## Volume per atom of BaTe (rock salt) as a function of strain along [001] under uniaxial stress

At which strain along [001] under uniaxial stress does the volume per atom of BaTe (rock salt) come to 45.32 Å³, within a tolerance of 0.08 Å³? This is established through calculations with r2SCAN using VASP. For this purpose, computations are limited to the values -2.4, -1.2, 0, +1.2 and +2.4 %.

A first calculation is carried out at +1.2 % and returns 44.90 Å³. The result so far is too low. The relation that stretching a crystal usually gives it more volume determines the side on which the search continues, and the calculation at +2.4 % yields 45.32 Å³. This value lies within the tolerance, and the search concludes.